This section describes how I searched for the share of S replaced by Se at which the lattice parameter b of PtSnS4 (single layer) equals 6.4044 Å within 0.0100 Å, with calculations at the LDA level in VASP. Only 0, 25, 62.5, 87.5 and 100 % can be used as settings.

Starting at 62.5 %, I obtain 6.3275 Å. The result falls short of the target, but from one run I cannot tell whether to increase or decrease the setting. A second run at 100 % gives 6.4520 Å. A linear estimate from the last two points gives about 86 %, so I chose the nearest available setting, 87.5 %. This yields 6.4098 Å. This is within the tolerance of the target, so I stopped the search here.

The following table gives the complete sequence of runs described above.

```
share replaced (%)   b (Å)
62.5                6.3275
100                 6.4520
87.5                6.4098
```